This section determines the biaxial strain in the (100) plane at which Mg5Zn2O7 (C2/m) has a volume per atom of 9.57 Å³, within 0.03 Å³, using PBE in VASP 6.6.1. Only the following settings are available for the runs: -1.5, 0, +1.5 and +3 %.

With the first setting, 0 %, the value is 9.76 Å³. It is known that stretching a crystal usually gives it more volume. As the current value is too high, the next setting is -1.5 %, and it gives 9.55 Å³. The target of 9.57 Å³ is met within the tolerance, and no further runs are needed. By interpolation, the value of exactly 9.57 Å³ corresponds to about -1.36 %.